# Tuning the band gap of In2SeS (single layer) through the biaxial strain in its plane

The question here is at which biaxial strain in its plane the band gap of In2SeS (single layer) comes to 1.63 eV, to within 0.02 eV. Calculations with PBE+D4 in VASP 6.6.1 are used to find it. Calculations can be run only at the settings 0, +0.5, +1 and +1.5 %.

We start with 0 % and obtain 1.74 eV.
Too high at the first, end-of-range setting. That leaves settings on one side only. The next, +0.5 %, gives 1.66 eV.
The direction was right, but the target is not yet reached. Going on to +1 %, we obtain 1.58 eV.
No available setting meets the target of 1.63 eV. It lies between the results for the neighbouring settings +0.5 % and +1 %, yet both miss it by more than the tolerance. The best we can offer is +0.5 %, which gives 1.66 eV, and a linear interpolation puts the target at roughly +0.69 %.

To close, the runs are set out below in the sequence in which they were done.

| strain (%) | band gap (eV) |
|---|---|
| 0 | 1.74 |
| 0.5 | 1.66 |
| 1 | 1.58 |